My aim was a crystal with a volume per atom of 11.790 Å³, within 0.500 Å³, chosen from 11 crystals that contain strontium. I calculated each candidate's volume per atom in turn with SevenNet-l3i5+D3(BJ) in SevenNet 0.13.0. For every candidate, the mean atomic mass is already known:

```
candidate   structure  mean atomic mass (u)
SrCaHf2O6      P4/mmm                 58.07
BaSrHf2O6        Pmm2                 67.79
BaSrZrSnO6      F-43m                 53.09
Sr2ZrHfO6      P4/mmm                 54.09
Sr4P2O         I4/mmm                 61.20
SrTi2PbO6        P4mm                 48.65
SrS         rock salt                 59.84
SrTiO3         I4/mcm                 36.70
Sr2ZrTiO6        Amm2                 41.03
BaSrIClF2          Pm                 70.88
Sr2ZrTiO6       Fm-3m                 41.03
```

Among crystals that contain strontium, earlier results suggest that a higher mean atomic mass mostly goes with a larger volume per atom. That gave me a way to choose.

The search opens with SrCaHf2O6, whose volume per atom turns out to be 13.796 Å³. That is too high, so next comes a crystal with a lower mean atomic mass: Sr2ZrHfO6, with 54.09 u. It gives 14.262 Å³. The rule of thumb failed for Sr2ZrHfO6, whose result moved away from the target. So the mean atomic mass is only part of the picture, and I continued. Since the value is too high, I chose SrTi2PbO6, with a mean atomic mass of 48.65 u, which is lower. The result is 12.318 Å³. The result is above the target, so I picked Sr2ZrTiO6 (Amm2), whose mean atomic mass is lower at 41.03 u. It gives 13.528 Å³. The result for Sr2ZrTiO6 (Amm2) moved away from the target, against the rule of thumb, so the mean atomic mass is not all that counts. I carried on with the search. Since the value is too high, I chose SrTiO3, with a mean atomic mass of 36.70 u, which is lower. The result is 11.994 Å³. This crystal fits the target of 11.790 Å³, and I stopped there after five runs.